### Crystals of space group P6_3/mmc: screening for a target density

This report follows a search among 10 crystals of space group P6_3/mmc. The target is a density of 11.7 g/cm³ within 0.3 g/cm³, and we calculate each candidate with mBEEF in VASP. The table below lists the mean atomic mass of each candidate, which is already known.

| candidate | mean atomic mass (u) |
|---|---|
| Ta2Al3Ir | 105.8 |
| RuB2 | 40.9 |
| Cu3Au | 96.9 |
| LiAlS2 | 24.5 |
| MoN2 | 41.3 |
| AlAgS2 | 49.7 |
| Cu3Pd | 74.3 |
| AlCuS2 | 38.7 |
| Ta2Al3Rh | 91.0 |
| Ta2Al3Ni | 83.6 |

The choice follows a trend from earlier results for crystals of space group P6_3/mmc: where the mean atomic mass is higher, the density is mostly higher.

The first candidate is Ta2Al3Rh, and its density comes out at 10.1 g/cm³.

To bring the value up, we take Ta2Al3Ir, a crystal with a higher mean atomic mass of 105.8 u. The result is 11.8 g/cm³.

With this result the crystal matches 11.7 g/cm³, and the search stops after two runs.